Goal: find the share of Zn replaced by Mg at which ZnCdTe2 (P3m1) has a band gap of 0.723 eV, give or take 0.030 eV. Method: PBEsol in VASP. The settings we could run are 0, 33.3, 66.7 and 100 %. Nothing in between was computed.

At 66.7 % the result is 1.222 eV. Above target. To see which way to go, the next run is at 33.3 %, with 1.052 eV. Right direction, not far enough yet. Going on to 0 % gives 0.711 eV. That is within the tolerance, so the search stops here.